For GeBiSbTe4 (R3m), the mean nearest-neighbour distance should come to 2.9899 Å, within 0.0020 Å. Calculations with rev-vdW-DF2 in Quantum ESPRESSO 7.5 determine the biaxial strain in the (0001) plane needed. Calculations are available only at the following settings: -2, -1, 0, +1 and +2 %.

The search begins at 0 %, with a result of 3.0098 Å.
So far the result is too high. It is known that stretching a crystal usually moves its atoms apart. The search therefore continues with -2 % and obtains 2.9891 Å.
The search is complete, since the result now meets the target of 2.9899 Å within the tolerance. It used two runs.
An interpolation between the runs gives about -1.92 % for exactly 2.9899 Å.